The task is to find the share of N replaced by C at which TiN (rock salt) has a density of 5.524 g/cm³, within 0.030 g/cm³. The runs use PET-OMAD-S in UPET 0.3.1. Only the following settings are available: 0, 25, 50, 75 and 100 %.

First run: 100 %, giving 5.026 g/cm³. A value that is too low at an end setting leaves one direction open. The search takes that direction. 50 % gives 5.293 g/cm³. From the last two runs, a straight line puts the target at about 7 %. At 0 % the value is 5.536 g/cm³. The target was 5.524 g/cm³. This result is within the tolerance, so the search ends.